**Tuning the mean nearest-neighbour distance of PbS (rock salt) by pressure**

This search determines the pressure that gives PbS (rock salt) a mean nearest-neighbour distance of 2.93 Å within 0.01 Å. Each run is a PBEsol calculation in CP2K. No runs can be made at settings other than 0, 1.5, 3 and 4.5 GPa.

The initial run is at 0 GPa. It gives 2.98 Å.

The next run uses 3 GPa and gives 2.93 Å. It was chosen because the value so far is too high and pressure usually brings the atoms closer together.

The value falls inside the tolerance, which ends the search.